### Choosing the biaxial strain in the (100) plane to tune the volume per atom of In2CuSn2 (C2/c)

Question: which biaxial strain in the (100) plane gives In2CuSn2 (C2/c) a volume per atom of 23.478 Å³, to within 0.030 Å³? Runs with SIESTA at the PBEsol level settle it. We can run at -1, -0.5, 0, +0.5 and +1 % and at no other setting.

The run at 0 % comes first and gives 23.230 Å³. The value so far is too low. Since stretching a crystal usually gives it more volume, the next setting is +0.5 %, which gives 23.365 Å³.

A linear estimate from the last two runs puts the target at about +0.92 %, so we run the closest setting, +1 %, and get 23.483 Å³. This lies close enough to the target of 23.478 Å³, and the search is complete after three runs.